This part records a search among 11 crystals that contain zirconium for a mean nearest-neighbour distance of 2.53 Å, within 0.03 Å. Each candidate was calculated on its own with PBEsol in VASP.

The table below gives the known mean atomic mass of every candidate.

| candidate | structure | mean atomic mass (u) |
|---|---|---|
| Zr9Pd11 | I4/m | 99.58 |
| BaSc2Zr | P-6m2 | 79.62 |
| ZrSnO4 | Pmm2 | 45.66 |
| ZrMoS4 | Cmmm | 52.57 |
| ZrSi3Ge2O12 | P1 | 28.48 |
| Zr3HfPt4Ge4 | P-43m | 126.92 |
| MgZrAs2 | R-3m | 66.34 |
| Zr6C5N | P-3m1 | 51.78 |
| Zr6As5C | C2/m | 77.83 |
| ZrHfNb2Si8 | Imm2 | 56.68 |
| ZrHfSe4 | P-4m2 | 97.60 |

Earlier results show that, among crystals that contain zirconium, a higher mean atomic mass mostly goes with a larger mean nearest-neighbour distance. This guided which candidate I tried next. The first candidate was MgZrAs2. Its mean nearest-neighbour distance came out as 2.72 Å. The result was above the target, so the next run was ZrMoS4, with its lower mean atomic mass of 52.57 u. It gave 2.40 Å. Following a straight line through the last two results leads to a mean atomic mass of about 58.16 u. I ran ZrHfNb2Si8, the nearest remaining candidate at 56.68 u, and obtained 2.53 Å. That matches the target of 2.53 Å within the tolerance, which makes this crystal the one sought. The search took three runs.